# Matching a target surface energy within films that contain aluminium

This search covers 11 films that contain aluminium. It looks for a surface energy of 2.196 J/m², within 0.060 J/m². Each run is a PET-MAD-S 1.6+D3(BJ) calculation in UPET for a single candidate. The mean nearest-neighbour distance of each candidate is known from earlier calculations. The values are listed below.

```
candidate,crystal structure,film,mean nearest-neighbour distance (Å)
BaAl2Te4(100),I422,4.2 Å,2.765
Al4BSb5(100),Imm2,6.3 Å,2.492
ScAl2InN4(11-20),R-3m,4.6 Å,2.028
InAlN2(11-20),P3m1,6.6 Å,1.896
Al4C3(11-20),R-3m,6.7 Å,1.940
Al5SbAs3P(11-20),R3m,6.1 Å,2.422
AlGa4As5(11-20),R3m,8.0 Å,2.428
AlGaIn2P4(11-20),P3m1,6.1 Å,2.397
AlCuS2(110),I-42d,7.5 Å,2.212
Al2SiO5(001),Cmcm,4.5 Å,1.728
Al2SbP(11-20),R3m,6.2 Å,2.415
```

Earlier results cover films that contain aluminium. Within this group, the surface energy is mostly lower when the mean nearest-neighbour distance is larger. This trend guides the next choice.

1. First, Al2SbP(11-20) is tried. Its surface energy is 0.829 J/m².
2. The last result is too low. A crystal with a smaller mean nearest-neighbour distance is next. This is InAlN2(11-20), with a mean nearest-neighbour distance of 1.896 Å. It gives 1.769 J/m².
3. Too low. The next pick is Al2SiO5(001), whose mean nearest-neighbour distance is smaller, at 1.728 Å. It gives 2.196 J/m².

This is the crystal looked for. The search concludes.